Searching over the strain along [100] under uniaxial stress for a wanted mean nearest-neighbour distance of Al7Ga2As6P3 (Cm)

At which strain along [100] under uniaxial stress does the mean nearest-neighbour distance of Al7Ga2As6P3 (Cm) reach 2.394 Å, within 0.001 Å? We answer this with calculations using GFN1-xTB in tblite. The runs are limited to -4.5, -3, -1.5 and 0 %.

The first run is at 0 %. It gives 2.400 Å. Our value is too high. It is known that stretching a crystal usually moves its atoms apart. This points to -3 % as the next setting. With -3 %, the value is 2.387 Å. A linear estimate from the last two runs points to about -1.4 %. We take the nearest setting, -1.5 %. The result is 2.394 Å. The value lies within the tolerance. We stop after three runs.